Among 11 crystals of two elements, we want one whose minimum direct gap is 4.548 eV, within 0.200 eV. The minimum direct gap is calculated for each candidate in turn, with PW91 in FLEUR. The geometries were taken as relaxed with PBE, a different method from the one used for these results.

For reference, the known values of mean atomic mass are:

| candidate | mean atomic mass (u) |
|---|---|
| InP (zinc blende) | 73 |
| PbSe (rock salt) | 143 |
| TiO2 (Pnma) | 27 |
| MgS (wurtzite) | 28 |
| ScF3 (ReO3 type) | 25 |
| GeTe (rock salt) | 100 |
| CrSi2 (P6_422) | 36 |
| K3P (P6_3/mmc) | 37 |
| CaS (rock salt) | 36 |
| KI (rock salt) | 83 |
| MgH2 (rutile) | 9 |

Among crystals of two elements, those with a higher mean atomic mass mostly have a smaller minimum direct gap, judging by earlier results. That shapes which candidate we try.

Starting with InP, we get a minimum direct gap of 0.406 eV. The result is below target, so a lower mean atomic mass is called for. MgH2 has 9 u and comes out at 4.571 eV. So this is the one, and the search ends here.